### Screening films that contain phosphorus for a required ionisation energy

The task is to find which of 14 films that contain phosphorus has an ionisation energy of 5.197 eV, within 0.020 eV. The ionisation energy is computed with LDA in CP2K, one candidate at a time. Structural relaxation was done separately, with r2SCAN, ahead of the calculations reported here.

Earlier calculations give the following values of band gap for the candidates:

| candidate | crystal structure | film | band gap (eV) |
|---|---|---|---|
| Ga2InP3(110) | Cmc2_1 | 11.6 Å | 1.447 |
| Ga5Sb2As2P(11-20) | R3m | 6.2 Å | 0.229 |
| GaAlP2(11-20) | P3m1 | 9.6 Å | 1.638 |
| Al2InP3(100) | Imm2 | 5.9 Å | 0.542 |
| In3As2P(100) | Imm2 | 6.4 Å | 0.500 |
| Ga2In3P5(100) | C2 | 18.0 Å | 1.025 |
| Al2InBP4(11-20) | P3m1 | 5.6 Å | 0.297 |
| In3P2N(11-20) | P3m1 | 3.9 Å | 1.552 |
| AlGa2In2P5(11-20) | R3m | 7.9 Å | 1.278 |
| Mg2PCl(11-20) | P-6m2 | 13.4 Å | 1.034 |
| AlGaAsP(11-20) | P3m1 | 9.8 Å | 1.378 |
| Ga5As3P2(100) | Imm2 | 5.9 Å | 0.310 |
| Al2In2BP5(010) | Cm | 7.7 Å | 1.201 |
| AlGa3PN3(010) | Cm | 5.0 Å | 1.294 |

Among films that contain phosphorus, a larger band gap has mostly gone with a higher ionisation energy in earlier results, and this guides which candidate to try next.

Run 1: In3P2N(11-20), giving 5.638 eV.

Since the value is too high, the next choice is Al2InP3(100), whose band gap of 0.542 eV is smaller. It yields 5.637 eV.

That is above the target, so the next candidate should have a smaller band gap: Ga5Sb2As2P(11-20), whose band gap is 0.229 eV. It gives 5.066 eV.

A straight line through the last two results suggests a band gap near 0.301 eV. Al2InBP4(11-20), at 0.297 eV, is the nearest remaining candidate and yields 5.202 eV.

This is close enough to the target, and the search among the candidates ends here after four runs.